Calculations with PBE, performed in the unnamed code, were used to establish at which thickness of a film with (10-10) faces the maximum atomic spin moment of MnPtTe2 (P-3m1) came to 4.200 μB within a tolerance of 0.009 μB. Runs were possible only at the following settings: 3.7, 7.4, 11.1 and 14.8 Å.

The first run, at 14.8 Å, gave 4.158 μB. Since the first run already lay at an end of the range and fell below the target, the remaining choices lay on a single side. The search moved to 7.4 Å, where the result was 4.202 μB. As this was within the tolerance, the search stopped at that point.